There are 14 crystals that contain aluminium to choose from. We want one with a formation energy of -0.792 eV/atom, give or take 0.030 eV/atom. Each candidate is calculated in turn with optB88-vdW in CP2K. The mean atomic mass of every candidate is already known. The table lists it.

| candidate | mean atomic mass (u) |
|---|---|
| ZrNb3Al2C2 (P3m1) | 56.0 |
| AlGa4N5 (I-4m2) | 37.6 |
| AlGa4Sb5 (R3m) | 91.5 |
| AlGaInAs3 (P3m1) | 72.7 |
| AlPd3Pb2Cl2 (Imm2) | 103.9 |
| Al2Ge2Te5 (P-3m1) | 93.0 |
| Al2Ru (Cmcm) | 51.7 |
| AlGa3Sb2As2 (Pm) | 78.7 |
| YAl2 (cubic Laves) | 47.6 |
| La2AlSi (Amm2) | 83.2 |
| Al5CuSe8 (F-43m) | 59.3 |
| Al3GaIn2Sb6 (Cm) | 92.6 |
| Al3GaIn2Sb5As (Cm) | 88.7 |
| Al3Ga2InN6 (P3m1) | 34.9 |

Among crystals that contain aluminium, a higher mean atomic mass mostly goes with a higher formation energy, according to earlier results. The search uses this to pick the next candidate.

The first candidate is YAl2. Its formation energy comes out at -0.581 eV/atom.

That is too high. So the next crystal should have a lower mean atomic mass. We pick Al3Ga2InN6, with 34.9 u. It gives -1.020 eV/atom.

Draw a straight line through the last two points. It reaches the target at a mean atomic mass of roughly 41.5 u. AlGa4N5, at 37.6 u, is the closest match left. It gives -0.788 eV/atom.

That matches the target of -0.792 eV/atom. The search ends here, after three runs.